Goal: find the pressure at which NbWMo2S8 (Cm) has a mean nearest-neighbour distance of 2.414 Å, give or take 0.001 Å. Method: GFN1-xTB in tblite 0.8.0. Calculations were possible at 0, 1.5, 3, 4.5 and 6 GPa, and at no other settings.

First run at 0 GPa: 2.426 Å. Pressure usually brings the atoms closer together. Given that the value is too high, 3 GPa is the sensible next setting, and it gives 2.414 Å. That is within the tolerance, so the search stops here.